The aim of this numerical experiment is to find the strain along [1-100] under uniaxial stress at which the volume per atom of MgCd4Te5 (R3m) reaches 34.433 Å³, within 0.010 Å³, using r2SCAN+rVV10 calculations in the unnamed code. Within the present set of calculations, the setting can take only the values 0, +0.75, +1.5 and +2.25 %, and values in between are not accessible.

Starting at +2.25 %, we obtain 34.587 Å³. As the current result is too high and stretching a crystal usually gives it more volume, the search continues on the side this indicates, with +0.75 %. That run gives 34.435 Å³. The result therefore agrees with the target of 34.433 Å³ within the tolerance, and no further runs are needed.